NiCu7 (Cmmm): lattice parameter b against pressure

For NiCu7 (Cmmm), the lattice parameter b depends on the pressure. This search finds the pressure that gives a lattice parameter b of 7.08 Å, within 0.01 Å. The calculations are done with EAM in LAMMPS. Runs are possible only at the following settings: 0, 4, 8, 12 and 16 GPa.

A first calculation is made at 0 GPa. It returns 7.21 Å. The current value is too high. It is known that pressure usually shortens the lattice parameters. The search therefore moves to 4 GPa, which gives 7.14 Å. A straight line through the last two runs reaches the target at about 7.4 GPa. The nearest available setting is 8 GPa. The run at 8 GPa gives 7.08 Å. The result matches the target of 7.08 Å within the tolerance. No further runs are needed.